### Finding the biaxial strain in the (001) plane that gives WMo3Te8 (Pm) a chosen density

The question was at which biaxial strain in the (001) plane the density of WMo3Te8 (Pm) reached 8.633 g/cm³, within 0.005 g/cm³. We answered it with PBE+D3(BJ) calculations in GPAW. Runs were possible only at -2, -1, 0, +1 and +2 %.

First we tried 0 %. That gave 8.550 g/cm³.

So far the result was too low. It is known that stretching a crystal usually lowers its density. That pointed to -2 % as the next setting. The run gave 8.631 g/cm³.

That fell within the tolerance. No further run was needed.